Choosing the strain along [0001] under uniaxial stress that gives GaN (wurtzite) a target mean nearest-neighbour distance

We search for the strain along [0001] under uniaxial stress that gives GaN (wurtzite) a mean nearest-neighbour distance of 1.961 Å within 0.001 Å. The mean nearest-neighbour distance is calculated with r2SCAN in GPAW 26.7.0. Only the settings -3.6, -2.4, -1.2 and 0 % are available for calculation.

At 0 %, the first run yields 1.963 Å. The search has so far given a value that is too high. We used the fact that stretching a crystal usually moves its atoms apart to choose the next setting. That setting is -1.2 %. The result is 1.960 Å. At -1.2 %, the result of 1.960 Å meets the target. This required two runs. An interpolation between the runs gives about -0.80 % for exactly 1.961 Å.